Selecting a crystal with a target elastic constant C13 from crystals of space group P-3

We searched 8 crystals of space group P-3 for a crystal whose elastic constant C13 equals 13 GPa to within 2 GPa, calculating one candidate at a time with PBE in VASP.

Previously calculated values of the formation energy for the candidates are summarised below.

| candidate | formation energy (eV/atom) |
|---|---|
| SrLi2MgP2O8 | -2.65 |
| Tl2SnAs2S6 | -0.31 |
| Ag2SnAs2S6 | -0.16 |
| CaLi2MgP2O8 | -2.62 |
| HfTl2As2S6 | -0.62 |
| TiTl2As2S6 | -0.54 |
| Li2MgPbP2O8 | -2.34 |
| BaNa2MgN2O8 | -1.24 |

For crystals of space group P-3, previous results indicated that a higher formation energy was mostly accompanied by a lower elastic constant C13. This trend was used to choose the next candidate.

1. A first calculation for SrLi2MgP2O8 yielded an elastic constant C13 of 52 GPa.
2. As the last result was too high, the search moved to a higher formation energy and took HfTl2As2S6 (-0.62 eV/atom), giving 14 GPa.

With this result, the crystal that was looked for had been found.